## Selecting bismuth-doped crystals by their substitution energy: a worked example

Goal: among 9 bismuth-doped crystals, find one whose substitution energy is 7.5 eV within 0.3 eV. Method: r2SCAN+D3(BJ) calculations in the unnamed plane-wave code, one candidate after another.

The table below lists the distance to the site's neighbours for each candidate. These values come from earlier calculations.

| candidate | crystal structure | defect | mean distance to neighbours (Å) |
|---|---|---|---|
| HfS3 | P2_1/m | Bi-doped, cell of 32 atoms | 2.93 |
| NbWSe4 | P-6m2 | Bi-doped, cell of 24 atoms | 2.77 |
| LiNbO3 | R3c | Bi-doped, cell of 40 atoms | 2.09 |
| Cd2SiGeO6 | R3 | Bi-doped, cell of 40 atoms | 2.19 |
| ZrSnTe4 | P-3m1 | Bi-doped, cell of 24 atoms | 3.05 |
| PtTeS | P-3m1 | Bi-doped, cell of 24 atoms | 2.76 |
| As2S3 | P2_1/c | Bi-doped, cell of 40 atoms | 2.58 |
| Sb2Te2Se | R-3m | Bi-doped, cell of 35 atoms | 3.04 |
| NbMoS4 | Cm | Bi-doped, cell of 36 atoms | 2.99 |

Among bismuth-doped crystals, a larger distance to the site's neighbours mostly goes with a lower substitution energy, as earlier results show. We use this to choose among the candidates.

1. Starting with Bi-doped PtTeS, we obtain 0.2 eV.
2. Too low. Following the rule of thumb, we pick Bi-doped Cd2SiGeO6, with a smaller distance to the site's neighbours of 2.19 Å. The result is 6.7 eV.
3. Linear estimate from the last two results: distance to the site's neighbours about 2.12 Å. The nearest remaining candidate, Bi-doped LiNbO3 at 2.09 Å, gives 7.3 eV.

The value is within the tolerance. This crystal is therefore the one sought, and the search ends after three runs.